The task is to find the pressure that brings the lattice parameter a of Ge3SnS4 (Pmmm) to 3.833 Å within 0.001 Å. I use PBEsol in VASP for each run. For the calculations, I am limited to 0, 0.5, 1 and 1.5 GPa.

I start at 0 GPa, which gives 3.842 Å. So far the value is too high. From physics, pressure usually shortens the lattice parameters. I therefore continue with 1 GPa, and the result is 3.824 Å. The straight line through the last two runs crosses the target at about 0.50 GPa. I therefore calculate at 0.5 GPa, the nearest setting, which yields 3.833 Å. I am now within the tolerance of the target and stop after three runs.